**Which share of Ni replaced by Pd gives FeCo2Ni5 (Pm) the net spin moment per atom I want**

This page records a search for the share of Ni replaced by Pd that brings the net spin moment per atom of FeCo2Ni5 (Pm) to 1.04 μB (tolerance 0.01 μB), using PBEsol in GPAW 26.7.0. The only settings available for runs are 0, 40, 60, 80 and 100 %.

The first run, at 40 %, gives 1.11 μB. The result is too high. I made a second run at 0 % to find the direction, and it gives 1.12 μB. I reversed direction and ran 80 %, which gives 1.07 μB. That step went the right way but not far enough, so I went further, to 100 %. It gives 1.04 μB. That is close enough to 1.04 μB, so I ended the search here.